The task: find one of 10 crystals that contain manganese whose longitudinal speed of sound is 3.01 km/s, within 0.10 km/s. We calculate candidates one by one with PET-OMat-S in UPET. The table gives the known mean atomic mass of each candidate.

| candidate | structure | mean atomic mass (u) |
|---|---|---|
| MnCoSn2O6 | R3 | 44.73 |
| MnFe6NiPt2 | P4mm | 83.89 |
| Ti2MnSnO6 | R3 | 36.54 |
| MnAlMo | I4mm | 59.29 |
| MnF2 | rutile | 30.98 |
| MnCoNiPt | Pmmm | 91.91 |
| LaMnPb2 | I4/mmm | 152.06 |
| ScMnCoMo | P4mm | 63.69 |
| MnNiPt | P3m1 | 102.90 |
| MnCr2CoB2 | Cm | 39.91 |

The choice follows a trend from earlier results for crystals that contain manganese: a higher mean atomic mass mostly comes with a lower longitudinal speed of sound.

MnFe6NiPt2 goes first. It gives 4.67 km/s. Too high. LaMnPb2 has a higher mean atomic mass, 152.06 u. Its result is 2.95 km/s. That matches the target of 3.01 km/s, and we stop here after two runs.